For AlHO2 (Pa-3), the strain along [001] under uniaxial stress is sought at which the band gap comes to 5.390 eV (within 0.010 eV). The runs use LDA in CP2K. The geometries come from a prior relaxation with r2SCAN. The accessible settings are limited to 0, +0.8, +1.6 and +2.4 %.

A first run at +2.4 % yields 5.244 eV.

Since the first run sat at one end of the range and came out too low, only the settings on the opposite side are left. +1.6 % is next and gives 5.318 eV.

A linear estimate from the last two runs gives about +0.82 %. The next run uses the nearest setting, +0.8 %, and gives 5.391 eV.

The result is close enough to 5.390 eV, and the search is complete after three runs.